A target density of 6.842 g/cm³, with a tolerance of 0.004 g/cm³, is set for Ti3Co3SiGe2 (P-62m). The required strain along [11-20] under uniaxial stress is located by calculations with PET-OMat-S in UPET 0.3.1. Runs are possible only at the following settings: -3, -2, -1 and 0 %.

At -2 %, a value of 6.818 g/cm³ is obtained in the first run. The value obtained so far is too low. Since stretching a crystal usually lowers its density, -3 % was run next, and 6.843 g/cm³ was obtained. This is within the tolerance, and the search ends after two runs. For exactly 6.842 g/cm³, interpolation between the runs indicates a setting of about -2.96 %.